Sought: which of 11 crystals of three elements has a minimum direct gap of 4.68 eV, within 0.20 eV. The minimum direct gap is calculated with rev-vdW-DF2 in CP2K, one candidate at a time. The geometries used here come from an earlier relaxation with r2SCAN.

Known in advance for all candidates is the mean atomic mass, given in the following table.

| candidate | structure | mean atomic mass (u) |
|---|---|---|
| NaSbF4 | R-3m | 36.79 |
| MgZnO2 | C2/m | 30.42 |
| ScTaO4 | P2_1 | 48.32 |
| GaInS3 | C2/m | 56.14 |
| NaBiF4 | R-3m | 51.33 |
| NaPF4 | R-3m | 21.66 |
| ScAgF4 | R-3m | 38.14 |
| NaAsF4 | R-3m | 28.98 |
| YGaN2 | C2/m | 46.66 |
| AlGaSe3 | C2/m | 66.72 |
| Li5Cl2F3 | R-3m | 16.26 |

Previous results for crystals of three elements indicate that a higher mean atomic mass mostly comes with a smaller minimum direct gap. Candidates were chosen with this in mind.

First candidate: NaPF4. Result: 3.23 eV. The value lies below the target. A lower mean atomic mass is therefore sought, and Li5Cl2F3, at 16.26 u, gives 4.61 eV. The target of 4.68 eV is met by this crystal. The search is complete after two runs.